I search 11 crystals that contain tin for a minimum direct gap of 4.65 eV ± 0.20 eV, calculating one candidate after another with HSE06 in VASP. Structures had been relaxed with PBEsol prior to these runs.

Known values of the mean atomic mass for the candidates:

| candidate | mean atomic mass (u) |
|---|---|
| SiGe2SnO8 (P3m1) | 35.0 |
| Rb4PtSnBr12 (P-3m1) | 89.7 |
| ZrSnO4 (C2) | 45.7 |
| Si5Ge6Sn (C2) | 57.9 |
| Si11Sn (P-4m2) | 35.6 |
| Si2Sn (Pm) | 58.3 |
| Si2SnO6 (C2) | 30.1 |
| Ge2SnTe2Se (Cm) | 99.7 |
| Ge4SnTe2S3 (R3m) | 76.1 |
| Ti2SnPbO6 (P4/mmm) | 51.8 |
| TiSnPb2O6 (Fm-3m) | 67.7 |

For crystals that contain tin, earlier results show mean atomic mass and minimum direct gap mostly moving in opposite directions: a higher mean atomic mass usually means a smaller minimum direct gap. I pick candidates accordingly.

The search begins with ZrSnO4, with a minimum direct gap of 4.36 eV. Too low. I pick Si11Sn, with a lower mean atomic mass of 35.6 u, and get 0.89 eV. For Si11Sn, the value went the wrong way, which shows that the mean atomic mass is only part of the picture. Since the value falls short, I move to a lower mean atomic mass and choose Si2SnO6 (30.1 u). The result is 5.44 eV. From a straight line through the two latest results, the target lies near a mean atomic mass of 31.1 u. SiGe2SnO8, with 35.0 u, is closest and gives 4.66 eV. This crystal fits the requirement. Search complete.